This page records a search among 10 crystals of four elements for an effective electron mass of 4.4 mₑ, within 0.1 mₑ. Each candidate is calculated in turn with r2SCAN in VASP 6.6.1.

For reference, band gap is listed below for all candidates, taken from calculations made earlier.

```
candidate	structure	band gap (eV)
GaInCu2O4	P2/m	0.88
Al2GaInP4	Cm	1.78
Mg3CdSe2S2	Cm	2.81
Y2TaNbO8	Immm	2.77
Cd6HgTe6Se	Cm	0.78
Ca2PH3O6	P-62m	2.00
GaInCu2O4	Imm2	0.83
Bi2Se2IBr	Pmn2_1	1.81
Lu2TaNbO8	P2	4.00
Zn3Cd3Te4S2	Pm	0.64
```

The candidates were chosen with the help of a trend seen in earlier results for crystals of four elements: where the band gap is larger, the effective electron mass is mostly larger as well. A first calculation for GaInCu2O4 (Imm2) yields 0.5 mₑ. With the result below the target, Lu2TaNbO8 is calculated next, as its band gap of 4.00 eV is larger. This yields 4.4 mₑ. The target of 4.4 mₑ is met within the tolerance, so this crystal is the one that was looked for.